The mean nearest-neighbour distance of crystals that contain lanthanum: picking a crystal that meets a target

We are looking for a mean nearest-neighbour distance of 2.909 Å, within 0.040 Å, among 13 crystals that contain lanthanum. The mean nearest-neighbour distance is calculated for one crystal at a time, with revTPSS in VASP. To guide the choice, we use the mean atomic mass, which is known for all candidates:

```
candidate                  mean atomic mass (u)
LaYAl2O6 (P-3m1)                             38
LaLuAl2O6 (Imm2)                             46
LaRu3Si2 (P6/mmm)                            83
LaAlPb (I4_1md)                             124
LaAlO3 (cubic perovskite)                    43
LaCd (CsCl type)                            126
LaSi2 (P4_132)                               65
Sr2LaNbO6 (I4/m)                             50
LaGa2 (P6/mmm)                               93
LaB6 (Pm-3m)                                 29
LaAl2BiO6 (P-3m1)                            50
LaLuO3 (P3m1)                                72
LaIrGe (I4_1md)                             135
```

Among crystals that contain lanthanum, a higher mean atomic mass has mostly gone with a larger mean nearest-neighbour distance in earlier results, which tells us where to look.

As a first try we take LaGa2. The calculated mean nearest-neighbour distance is 2.747 Å.

Being below the target, the result points to a higher mean atomic mass. For LaAlPb (mean atomic mass 124 u), the calculation gave 2.922 Å.

So this crystal is the one we were looking for.